A target band gap among films with (11-20) faces

Among 10 films with (11-20) faces, we search for one with a band gap of 0.574 eV within 0.100 eV. Candidates are computed one by one using vdW-DF-cx in SIESTA 5.4.2.

Previously calculated values of the mean nearest-neighbour distance for all candidates are collected in the table that follows.

| candidate | crystal structure | film | mean nearest-neighbour distance (Å) |
|---|---|---|---|
| Cr2W3N5(11-20) | – | 7 Å, Cr at the surface | 2.09 |
| Ta2W3N5(11-20) | – | 7 Å, Ta at the surface | 2.14 |
| InCuO2(11-20) | R3m | 3.5 Å | 1.96 |
| CuIr(11-20) | R-3m | 4.0 Å | 2.52 |
| InGaZnO4(11-20) | R3m | 4.9 Å | 1.96 |
| W3Mo2N5(11-20) | – | 7 Å, Mo at the surface | 2.14 |
| LiAgCl2(11-20) | R3m | 8.0 Å | 2.41 |
| GaInTe2(11-20) | R-3m | 6.4 Å | 2.85 |
| SrCd2SbP(11-20) | P3m1 | 9.0 Å | 2.77 |
| KCaCO3F(11-20) | P-6m2 | 5.2 Å | 1.79 |

Guided by earlier results for films with (11-20) faces, in which a larger mean nearest-neighbour distance mostly accompanies a smaller band gap, the search picks candidates accordingly. We begin with LiAgCl2(11-20), obtaining 2.987 eV. Next is SrCd2SbP(11-20), whose mean nearest-neighbour distance of 2.77 Å is larger. Its result is 0.567 eV. Matching the target of 0.574 eV, this crystal is the one sought, found after two runs.